The aim is to find the biaxial strain in the (0001) plane at which MgZnO2 (P3m1) has a volume per atom of 11.578 Å³, within 0.020 Å³. The runs were made with rigid-ion Morse in LAMMPS. For this question the available settings are -3, -1.5, 0 and +1.5 %. No other values can be computed.

At 0 %, the first run yields 11.843 Å³. Here the value is too high, and stretching a crystal usually gives it more volume. This points to −3 % as the next setting, which yields 11.568 Å³. The target, 11.578 Å³, is reached within the tolerance, so the search ends.